This search looked among 14 crystals of space group P-3m1 for one with a linear thermal expansion coefficient at 300 K of 18.75 ×10⁻⁶/K, within 0.60 ×10⁻⁶/K. Candidates were calculated one after another using PBEsol in VASP 6.6.1. The table below lists the bulk modulus of the candidates, taken from earlier calculations.

```
candidate  bulk modulus (GPa)
BaCd2As2                 51.5
TaMoC2                  335.7
Sr2CaBi2                 30.4
Y3Mg2Tl                  51.6
Ga3Ni2                  143.5
BaCd2P2                  58.4
BaCd2Sb2                 41.5
Ti3Ru2Os                246.5
Rb2PtC2                  40.3
LuMg3Sc2                 50.4
La2SO2                  107.9
Sc2AlNi3                133.4
CuPtSb2                 109.2
InAg2Au                 103.4
```

In earlier results for crystals of space group P-3m1, those with a higher bulk modulus mostly had a smaller linear thermal expansion coefficient at 300 K, and this trend guided the search. The first calculation, for Sc2AlNi3, gave a linear thermal expansion coefficient at 300 K of 12.64 ×10⁻⁶/K. Being too low, this pointed to a crystal with a lower bulk modulus. The choice was Sr2CaBi2, with 30.4 GPa, and it gave 18.42 ×10⁻⁶/K. This crystal satisfied the target within the tolerance, and no further candidates were checked.